For SnS2 (P6_3mc), we look for the share of Sn replaced by Se that brings the gap between filled and empty levels to 1.588 eV, allowing a tolerance of 0.010 eV. Each run is an r2SCAN+D3(BJ) calculation in the unnamed code. We are restricted here to a fixed set of settings, namely 0, 5.56, 12.5 and 25 %.

A first run at 12.5 % gives a value of 1.286 eV. That lies below the target. To see which direction helps, we add a run at 0 %, and obtain 1.590 eV.

Since this falls within the tolerance, the search ends after two runs. An interpolation between the runs places 1.588 eV exactly at about 0.08 %.